Screening crystals of space group C2 by band gap

The question is which of 13 crystals of space group C2 has a band gap of 1.2 eV, within 0.2 eV. I calculated the band gap one candidate at a time with PBE in VASP 6.6.1.

Earlier calculations give the mean nearest-neighbour distance of each candidate, listed in the table below.

\begin{tabular}{lr}
\hline
candidate & mean nearest-neighbour distance (Å) \\
\hline
ZrHf7Si8 & 2.57 \\
Sc3GaIn2N6 & 2.23 \\
TiGe2O6 & 1.77 \\
Cd6Te3Se2S & 2.76 \\
Au2BiAsO8 & 1.92 \\
Al5Sb2AsP2 & 2.46 \\
KNaGeAs2 & 2.79 \\
In6SbAsP4 & 2.62 \\
Si3GeO8 & 1.64 \\
K4Na4Si3GeAs8 & 2.75 \\
CuAuSn4Pb4 & 2.86 \\
Si3Pb2C5 & 1.97 \\
ScTaGe2Pb2 & 2.86 \\
\hline
\end{tabular}

I chose the next candidate using a trend from earlier results: for crystals of space group C2, a larger mean nearest-neighbour distance mostly means a smaller band gap.

The first run, on Si3Pb2C5, gives 1.7 eV.

With the value too high, the next candidate is Sc3GaIn2N6, with a larger mean nearest-neighbour distance (2.23 Å). It yields 1.8 eV.

That result for Sc3GaIn2N6 goes against the trend, so the mean nearest-neighbour distance alone doesn't decide it. I continued from this point. Since the value is too high, the next choice is Al5Sb2AsP2, whose mean nearest-neighbour distance is larger at 2.46 Å. The result is 1.3 eV.

So this crystal is the answer, after three runs.